# Screening of oxygen vacancies for a target defect formation energy

Which of 11 oxygen vacancies has a defect formation energy of 1.096 eV, within 0.200 eV, is examined here with r2SCAN in GPAW 26.7.0, the defect formation energy being calculated for one candidate at a time.

The outward shift of the neighbours of each candidate, known from earlier calculations, is listed in the following table.

| candidate | crystal structure | defect | mean outward shift of neighbours (Å) |
|---|---|---|---|
| Zr2HfTiO8 | I-42m | O vacancy (3-fold site), cell of 23 atoms | −0.013 |
| GeO2 | I-42d | O vacancy, cell of 23 atoms | −0.267 |
| ZnCdO2 | P3m1 | O vacancy (next to 3 Cd and 1 Zn), cell of 35 atoms | −0.207 |
| SiGeSn2O8 | I-4 | O vacancy (next to 1 Ge), cell of 23 atoms | −0.277 |
| MgZn4O5 | Cm | O vacancy (site 3 of 5), cell of 29 atoms | −0.208 |
| SiO2 | P2_13 | O vacancy (site 2 of 2), cell of 23 atoms | −0.365 |
| Hf2SiGeO8 | I-4 | O vacancy (next to 1 Ge), cell of 23 atoms | −0.332 |
| Ta2O5 | Pbam | O vacancy (site 3 of 3), cell of 27 atoms | −0.251 |
| Si3GeO8 | Cmmm | O vacancy (site 1 of 3), cell of 23 atoms | −0.060 |
| Si2GeSnO8 | C2 | O vacancy (site 3 of 4), cell of 23 atoms | −0.290 |
| Au2O | Pn-3m | O vacancy, cell of 23 atoms | −0.367 |

Among oxygen vacancies, a larger outward shift of the neighbours has been found in earlier results to go mostly with a higher defect formation energy, and the selection was guided accordingly.

The search is begun with the O vacancy in Ta2O5, giving 6.524 eV.

The value is too high, and the O vacancy in Au2O, having a smaller outward shift of the neighbours of −0.367 Å, is therefore examined. It gives 0.253 eV.

Linear estimation based on the previous two results points to an outward shift of the neighbours of about −0.351 Å. Accordingly, the O vacancy in SiO2, with −0.365 Å, is calculated next, giving 1.054 eV.

This crystal is therefore the one that was sought, and the search was concluded after three runs.